This page records a search among 9 crystals that contain zinc for a minimum direct gap of 1.369 eV, within 0.050 eV. Each candidate is calculated in turn with r2SCAN+D3(BJ) in VASP 6.6.1. The calculations were done on structures that had previously been relaxed with r2SCAN. The mean atomic mass is already known for each candidate and is listed below.

| candidate | structure | mean atomic mass (u) |
|---|---|---|
| MgZn2S3 | P-3m1 | 41.87 |
| Zn5PbS6 | P3m1 | 60.54 |
| ZnSnAsP | Pmm2 | 72.50 |
| MgZn2Se3 | P-3m1 | 65.33 |
| SrZnO2 | Cmcm | 46.25 |
| Mg2ZnCd3S6 | P2/m | 53.63 |
| MgZn4O5 | R-3m | 36.58 |
| MgZn3O4 | Cm | 35.56 |
| ZnTe | zinc blende | 96.49 |

The candidates were chosen with the help of a trend seen in earlier results for crystals that contain zinc: where the mean atomic mass is higher, the minimum direct gap is mostly smaller.

A first calculation for MgZn3O4 yields 1.810 eV.

Since the value is too high, a higher mean atomic mass is looked for. Mg2ZnCd3S6 (53.63 u) is chosen and gives 1.442 eV.

Fitting a straight line to the last two results gives a mean atomic mass of about 57.21 u. So Zn5PbS6 is next, at 60.54 u. Its result is 1.306 eV.

Search outcome: no match. According to the guiding rule and the values computed so far, the wanted crystal should have a mean atomic mass in the range 53.63 u to 60.54 u. No candidate left untested falls within this range. The closest value, 1.306 eV, was given by Zn5PbS6.